### Effect of share of N replaced by C on the density of TiN (rock salt)

This search finds the share of N replaced by C that brings the density of TiN (rock salt) to 5.307 g/cm³, with a tolerance of 0.030 g/cm³. All runs were done with r2SCAN+rVV10 in the unnamed code. For this question, the choice is limited to 0, 25, 50, 75 and 100 %, since those are the only settings at which runs are possible.

Starting at 50 %, we obtain 5.195 g/cm³.

Too low. One run is not enough to know which way to go, so the next run is at 100 %. It gives 4.930 g/cm³.

From a linear estimate through the last two points, the target should be reached at roughly 29 %. Running at the nearest setting, 25 %, gives 5.324 g/cm³.

That result is close enough to the target, and the search ends.